Which of 11 crystals that contain magnesium has a formation energy of -0.493 eV/atom, to within 0.070 eV/atom? The formation energy is obtained candidate by candidate from PBE calculations in VASP.

The mean nearest-neighbour distance of every candidate is known from earlier calculations and is given in the following table.

| candidate | structure | mean nearest-neighbour distance (Å) |
|---|---|---|
| MgHg3Se2S2 | P3m1 | 2.60 |
| SrMgZnN2 | P2/c | 2.26 |
| Mg2GeSe3 | P-3m1 | 2.78 |
| MgZn5Sb4 | P-42m | 2.76 |
| CaMgO2 | Fd-3m | 2.24 |
| Mg2ZnAg3 | R-3m | 2.77 |
| Mg2Sn | antifluorite | 2.95 |
| Mg2CuAsP | P3m1 | 2.55 |
| MgZnFeNi | Pmm2 | 2.61 |
| MgGeO2 | Amm2 | 2.09 |
| Mg2C2S3O3 | C2 | 1.56 |

Earlier calculations on crystals that contain magnesium indicate that mean nearest-neighbour distance and formation energy mostly rise together: a larger mean nearest-neighbour distance usually accompanies a higher formation energy. The candidates are chosen accordingly.

Calculated first, Mg2CuAsP has a formation energy of -0.383 eV/atom. As the result exceeds the target, the next candidate has a smaller mean nearest-neighbour distance. This is SrMgZnN2, at 2.26 Å, which gives -0.497 eV/atom. The result matches the target of -0.493 eV/atom within the tolerance, so this is the crystal that was looked for.